# Search among crystals that contain gallium for a crystal with a prescribed band gap

Calculations with VASP at the HSE06 level were carried out candidate by candidate to find which of 14 crystals that contain gallium has a band gap of 1.616 eV within 0.200 eV. The crystal structures used in these calculations had previously been relaxed at the PBE level.

The mean atomic mass of each candidate, which was already known, is listed in the following table.

| candidate | structure | mean atomic mass (u) |
|---|---|---|
| GaAlAs2 | Pmn2_1 | 61.6 |
| VGaC2 | P6_3mc | 36.2 |
| GaInSe2 | I222 | 85.6 |
| Al4GaBN6 | P3m1 | 22.7 |
| AlGaIn2O6 | P-6m2 | 42.2 |
| AlGaIn2S6 | R3 | 51.9 |
| Al2GaAs2N | P3m1 | 47.9 |
| Ga3Sb2As | P3m1 | 87.9 |
| Cs2KGaF6 | Fm-3m | 48.9 |
| GaIn3As2P2 | P-4m2 | 78.2 |
| Al4GaP5 | R3m | 33.3 |
| AlGaBN3 | P3m1 | 24.9 |
| Al2GaP2N | I-4m2 | 33.3 |
| GaAl3As4 | P-43m | 56.3 |

Among crystals that contain gallium, a higher mean atomic mass has mostly gone with a smaller band gap in earlier results, and the choice of candidates is guided by this.

1. For the first candidate, Al4GaBN6, the calculation gives 4.774 eV.
2. With the result above the target, we turned to AlGaIn2S6, whose mean atomic mass of 51.9 u is higher, and found 1.665 eV.

This crystal is therefore the one that was looked for, and the search ends after two runs.